The aim was to find the biaxial strain in the (0001) plane at which the minimum direct gap of NaScO2 (R-3m) reached 4.52 eV, within 0.01 eV. Calculations with PBEsol in VASP 6.6.1 were used to answer this. The set of settings at which runs could be made was restricted to 0, +1.5, +3 and +4.5 %.

A first calculation was made at +1.5 %. The result was 4.60 eV. The result was too high. With only one point, the direction was unknown, so +4.5 % was tried next, and it gave 4.42 eV. The last two runs, joined by a straight line, pointed to about +2.8 %. At +3 %, the closest available setting, the result was 4.52 eV. This value was accepted as within the tolerance, which ended the search.